The minimum direct gap of crystals that contain germanium: finding a match to a target

Among 14 crystals that contain germanium, one with a minimum direct gap of 0.513 eV, within 0.100 eV, is sought. Candidates are calculated one at a time with LDA in VASP. The crystal structures come from an earlier relaxation with PBEsol. For all candidates the mean atomic mass is known beforehand:

| candidate | structure | mean atomic mass (u) |
|---|---|---|
| ZrSiGe2O6 | Pmm2 | 36.1 |
| TiSi2GeN4O2 | P1 | 26.5 |
| Ti2NiPtGe2 | R3m | 82.5 |
| Sr2Ca2SiGe | Pmn2_1 | 59.4 |
| Si3GeSeN4O | P1 | 30.8 |
| In2Ge2O7 | C2/m | 44.3 |
| GeTe | R3m | 100.1 |
| Si3GeP4SeO | P1 | 37.6 |
| Si6GeC5 | R3 | 25.1 |
| ZnSi2GeO7 | C2 | 27.8 |
| Si11Ge3 | R3m | 37.6 |
| Hf3Ge3N8 | R3 | 61.8 |
| Si2Ge | P-3m1 | 42.9 |
| SiGe5N8 | Cc | 35.9 |

Among crystals that contain germanium, a higher mean atomic mass mostly goes with lower values of minimum direct gap, according to earlier results. The search uses this. First comes SiGe5N8, which gives 2.792 eV. The value is too high, so Ti2NiPtGe2 is tried next for its higher mean atomic mass of 82.5 u. It gives 1.201 eV. This is more than the target, which points toward a higher mean atomic mass. GeTe, with 100.1 u, gives 0.495 eV. This is the crystal that was looked for, and the search ends.